To answer at which strain along a shortest lattice vector under uniaxial stress the ionisation energy of NaSbTeSe (single layer) reaches 5.114 eV within 0.030 eV, runs with HSEsol in VASP 6.6.1 are carried out. Relaxed structures were taken from a prior step with PBEsol. Within this work, runs are possible at -2.4, -1.2, 0, +1.2 and +2.4 % and at no other settings.

At 0 %, the first run yields 4.844 eV. This is too low, and a single run does not show which way to go, so a second run is made at -2.4 %. It gives 4.593 eV.

Linear estimation from the last two runs gives about +2.6 %. Of the available settings, +2.4 % lies nearest, and it yields 5.094 eV. With this value inside the tolerance, the search is complete after three runs.

Gathered here, in order of execution, are all the runs discussed in the preceding paragraphs.

```
strain (%)  ionisation energy (eV)
0                            4.844
-2.4                         4.593
2.4                          5.094
```